**Finding the pressure at which HfTi3Si6Ge2 (P2) reaches a wanted lattice parameter b**

This search targets a lattice parameter b of 8.198 Å (within 0.010 Å) for HfTi3Si6Ge2 (P2), varying the pressure. All runs use PBE in VASP 6.6.1. Runs can be performed at 0, 3, 6 and 12 GPa, but not at any intermediate setting.

At 0 GPa, the first result is 8.461 Å. Given that pressure usually shortens the lattice parameters, we step from a result that is too high to 6 GPa. There we find 8.320 Å. Drawing a straight line through the latest two points puts the target near 11.2 GPa. At 12 GPa, the closest setting, the result is 8.204 Å. This is within the tolerance, so the search ends here after three runs.